### Crystals that contain hafnium screened for shear modulus

Which of 12 crystals that contain hafnium has a shear modulus of 36.0 GPa, within 3.0 GPa? The shear modulus is calculated with PET-OMat-S in UPET 0.3.1, one candidate at a time.

The table lists the formation energy of each candidate from earlier calculations.

| candidate | structure | formation energy (eV/atom) |
|---|---|---|
| HfNbMo2C2 | P3m1 | −0.3925 |
| SrHfSb2Te2 | P4mm | −0.7310 |
| ZrHfMo2Si2 | Pmc2_1 | −0.7090 |
| ZrHf2Ti5N4 | Amm2 | −1.3151 |
| HfNbW2Si4 | Pmm2 | −0.2113 |
| ZrHf3Si3Ge | Pm | −0.7930 |
| HfTaSiGe | Pmn2_1 | −0.3004 |
| HfTaGe | I4/mmm | −0.5685 |
| ZrHfCu2 | Pmma | −0.1386 |
| Hf5GeN8 | R-3m | −1.3332 |
| ZrHfInC | P-6m2 | −0.7442 |
| ZrHfTi3N5 | Imm2 | −1.7616 |

Earlier results for crystals that contain hafnium show that a higher formation energy mostly goes with a lower shear modulus. This guides the choice among these candidates.

We start with HfTaSiGe, which gives 57.2 GPa.

The result is above the target, so we pick a crystal with a higher formation energy. This is ZrHfCu2, with −0.1386 eV/atom. It yields 35.1 GPa.

This is within the tolerance. The search is complete.